Adjusting biaxial strain in the (100) plane to reach a target volume per atom in ZrSiO4 (I4_1/amd)

The question is: what biaxial strain in the (100) plane brings the volume per atom of ZrSiO4 (I4_1/amd) to 11.72 Å³, to within 0.04 Å³? The calculations use PBE in VASP. The available settings are -1.5, 0, +1.5 and +3 %. Values between them cannot be run.

The first run, at 0 %, gives 11.20 Å³. At this point the result is too low. It is known that stretching a crystal usually gives it more volume. Applying this, the next setting is +1.5 %, and the run gives 11.45 Å³. A linear estimate from the last two runs puts the target near +3.1 %. We use the closest available setting, +3 %. It gives 11.70 Å³. This lies within the tolerance around the target, and the search is complete after three runs.